Search for an effective hole mass target among crystals of space group P4/nmm

Among 12 crystals of space group P4/nmm, a crystal is sought whose effective hole mass is 0.199 mₑ ± 0.040 mₑ. Candidates are calculated one by one with PBE in VASP.

The band gap of each candidate is known from earlier calculations and is listed below.

| candidate | band gap (eV) |
|---|---|
| YClO | 5.1 |
| LiMgP | 1.5 |
| NaAgTe | 0.4 |
| LuHS | 0.4 |
| LaBeSbO | 0.5 |
| NaCuTe | 0.6 |
| SrHBr | 3.8 |
| ScInN2 | 0.5 |
| SrAgSeBr | 0.7 |
| LiPd2AsO4 | 0.6 |
| LiBeBi | 0.4 |
| TiBrCl | 0.9 |

Among crystals of space group P4/nmm, a larger band gap has in earlier results mostly gone with a larger effective hole mass. The choice of candidates follows this rule.

Calculation begins with YClO, which gives 0.972 mₑ. The result exceeds the target. The next candidate has a smaller band gap: SrHBr (3.8 eV), giving 0.766 mₑ. Since the value lies above the target, LiMgP is chosen for its smaller band gap of 1.5 eV. It yields 0.569 mₑ. Too high. Next: NaCuTe, with a smaller band gap (0.6 eV). Result: 0.242 mₑ. The value is above the target, which calls for a smaller band gap. ScInN2, at 0.5 eV, gives 0.512 mₑ. For ScInN2 the value departs from the target against the expected trend. Factors other than the band gap evidently contribute, and the search proceeds. Since the value lies above the target, NaAgTe is chosen for its smaller band gap of 0.4 eV. It yields 0.175 mₑ. The tolerance is met, and this crystal is the one looked for. The search took six runs.